The task is to determine at which biaxial strain in the (0001) plane the density of Al7Co2Ni2Cu4 (P3m1) comes to 5.38 g/cm³ within 0.01 g/cm³. Each run is a PBE calculation in GPAW. The setting cannot be varied freely here, because results can be obtained at -3.6, -2.4, -1.2 and 0 % and at no other values.

Starting at 0 %, we find 5.28 g/cm³. So far the value is too low. Since stretching a crystal usually lowers its density, the next setting should lie on the side that corrects this, and we therefore try -1.2 %, which gives 5.38 g/cm³. Since this is close enough to the target of 5.38 g/cm³, no further runs are needed.